Which of 9 crystals that contain niobium has a formation energy of −1.1873 eV/atom, within 0.0700 eV/atom? The formation energy is calculated with PBEsol in VASP, one candidate at a time.

Known volume per atom of the candidates, from earlier calculations:

```
candidate,volume per atom (Å³)
Nb2CoNiSi2 (R-3m),15.0
TaNbCN (P6_3mc),11.0
Ti3NbSi8 (C222),13.9
TiTa2NbAl8 (Imm2),15.8
HfNbO4 (P2_1/c),12.0
Nb5Se4 (I4/m),18.3
NbBiO4 (Pmn2_1),13.9
TaNbAs2 (Pmm2),17.1
Ta2Nb5N7 (C2/m),10.5
```

Within crystals that contain niobium, earlier data link a larger volume per atom with a higher formation energy in most cases. This guides the choice, and the rule is not applied beyond crystals that contain niobium. The search begins with TaNbCN, whose formation energy comes out at −0.9519 eV/atom. The next candidate, Ta2Nb5N7, has a smaller volume per atom of 10.5 Å³ and gives −1.1992 eV/atom. This matches the target of −1.1873 eV/atom within the tolerance, so the crystal is the one looked for.